### Tuning the band gap of SiC (R3m) by strain along [1-100] under uniaxial stress

Goal: a band gap of 1.71 eV for SiC (R3m), within 0.01 eV, set by strain along [1-100] under uniaxial stress. All runs are PBEsol calculations in SIESTA. Calculations can be set up at 0, +1.2, +2.4 and +3.6 % and at no other settings.

At +1.2 %, the result is 1.80 eV. This is too high, and one run does not show which direction lowers it. A second run at +2.4 % gives 1.71 eV. The target is met within the tolerance, which ends the search.